The task is to find the biaxial strain in the (001) plane at which BaLaCo2O6 (P4/mmm) has a density of 7.180 g/cm³, to within 0.010 g/cm³. Calculations with PBEsol, run in VASP, are used for this. Calculations are available only at the following settings: -2, -1, 0, +1 and +2 %.

Starting at 0 %, the calculation gives 7.257 g/cm³. The current value is too high, and stretching a crystal usually lowers its density. Accordingly, +1 % is chosen next. It gives 7.183 g/cm³. This agrees with the target of 7.180 g/cm³ to within the tolerance, which ends the search after two runs.